Goal: a band gap of 2.850 eV, within 0.100 eV. Candidates: 12 crystals of space group I-42d. Method: r2SCAN+D3(BJ) in VASP, one candidate per run. Before these calculations, the structures had been relaxed with PBEsol.

Each candidate has a known mean atomic mass, as follows:

```json
[
  {"candidate": "AgGaS2", "mean atomic mass (u)": 60},
  {"candidate": "NaGaS2", "mean atomic mass (u)": 39},
  {"candidate": "CaGeN2", "mean atomic mass (u)": 35},
  {"candidate": "ZnGeAs2", "mean atomic mass (u)": 72},
  {"candidate": "ZnGeP2", "mean atomic mass (u)": 50},
  {"candidate": "GaAgSe2", "mean atomic mass (u)": 84},
  {"candidate": "CdCN2", "mean atomic mass (u)": 38},
  {"candidate": "GaCuSe2", "mean atomic mass (u)": 73},
  {"candidate": "GeSe2", "mean atomic mass (u)": 77},
  {"candidate": "GeS2", "mean atomic mass (u)": 46},
  {"candidate": "SnS2", "mean atomic mass (u)": 61},
  {"candidate": "LiGaS2", "mean atomic mass (u)": 35}
]
```

In crystals of space group I-42d, mean atomic mass and band gap mostly move in opposite directions: a higher mean atomic mass goes with a smaller band gap. Earlier results show this, and we use it here.

1. The search begins with ZnGeAs2, which gives 0.635 eV.
2. This is too low. So the next crystal should have a lower mean atomic mass. We take CdCN2, with mean atomic mass 38 u. It gives 2.875 eV.

So the search ends with this crystal, close enough to 2.850 eV.